Finding a target lattice parameter c for NaInB2C2 (P-3m1) by varying the pressure

At which pressure does the lattice parameter c of NaInB2C2 (P-3m1) reach 9.5018 Å, within 0.0100 Å? We answer this with calculations using PET-OMat-S in UPET. Runs are available at 0, 1.5, 3 and 6 GPa and at no other settings.

A first calculation at 3 GPa yields 9.4708 Å.

The result is too low, and pressure usually shortens the lattice parameters. Following that, we choose 1.5 GPa for the next run and obtain 9.5448 Å.

No setting reaches the target within the tolerance. The target of 9.5018 Å lies between the results for the neighbouring settings 1.5 GPa and 3 GPa, but neither result is close enough. The closest is 3 GPa, with 9.4708 Å. A straight line between the two results reaches the target at about 2.4 GPa.